Selection among crystals of space group Imm2 by effective electron mass

This memo records a search among 13 crystals of space group Imm2 for an effective electron mass of 0.25 mₑ within 0.02 mₑ, calculating one candidate at a time with PBEsol in GPAW. For each candidate, minimum direct gap is already available from earlier calculations:

| candidate | minimum direct gap (eV) |
|---|---|
| ZrHfSi2O8 | 3.01 |
| Mg2Zn2SiGeO8 | 2.46 |
| Si2GeSnO8 | 2.58 |
| HfSi2PbO8 | 1.45 |
| Sn2Pb4P2O13 | 1.38 |
| Cd4HgS5 | 0.65 |
| KLiGe2 | 0.87 |
| Cd3TeSeS | 0.46 |
| Zn2HgSe3 | 0.34 |
| Hf2SiSnO8 | 2.48 |
| Al2GaSb2P | 0.55 |
| Mg2Cd3SeS4 | 0.82 |
| Si2Ge3SnN8 | 2.22 |

Among crystals of space group Imm2, minimum direct gap and effective electron mass mostly rise together in earlier results: a larger minimum direct gap goes with a larger effective electron mass. The search uses this.

First run: Mg2Zn2SiGeO8, giving 0.30 mₑ. The result is above the target, so the next candidate has a smaller minimum direct gap: Si2Ge3SnN8, at 2.22 eV. It gives 0.25 mₑ. This is the crystal sought, and the search ends.